We have 13 crystals that contain sodium and want the one whose volume per atom is 9.87 Å³, give or take 1.00 Å³. Each candidate is calculated separately with PBE in VASP 6.6.1.

The mean atomic mass of each candidate, known in advance, is listed here.

| candidate | structure | mean atomic mass (u) |
|---|---|---|
| NaSnHBr2 | P4/mmm | 60.5 |
| NaCuAg2I4 | P-42m | 101.2 |
| KNaTe2H2 | Pm | 53.2 |
| Na2CoSiO4 | C2/m | 24.6 |
| NaI | zinc blende | 74.9 |
| K2NaGaP2 | Ibam | 38.8 |
| Na4Tl3Hg | P-4m2 | 113.2 |
| NaLaSn2O6 | I-42m | 49.5 |
| Na2Bi2SO3 | Imm2 | 68.0 |
| Na2LiN3O6 | Imm2 | 15.9 |
| NaLi3O2 | Pn-3m | 12.6 |
| NaS | zinc blende | 27.5 |
| NaLaTi2Se6 | Amm2 | 73.1 |

Looking at earlier results for crystals that contain sodium, the ones with a higher mean atomic mass mostly show a larger volume per atom, so the mean atomic mass serves as a guide in the choice.

The calculation for NaI, the first candidate, gives 45.83 Å³.

That is too high, so the next candidate should have a lower mean atomic mass: NaLi3O2, with 12.6 u. It gives 10.19 Å³.

So this crystal is the one, found after two runs.